### Net spin moment per atom of MnFe3 (P4/mmm) as a function of biaxial strain in the (110) plane

The runs below seek the biaxial strain in the (110) plane at which MnFe3 (P4/mmm) has a net spin moment per atom of 2.67 μB, within 0.02 μB. All of them were carried out with rSCAN in VASP. The geometries come from an earlier relaxation with PBE and were kept as they were for the present calculations. Calculations in this data set can be run only at -2, -1, 0, +1 and +2 %, and no intermediate settings are available.

At 0 %, the starting point, the calculation yields 2.71 μB. The result is too high, but one run cannot show which way the setting should change, so the next calculation is done at -1 %. It gives 2.66 μB. This meets the target of 2.67 μB within the tolerance, and the search stopped after two runs in total. The interpolated setting for exactly 2.67 μB lies at about -0.80 %.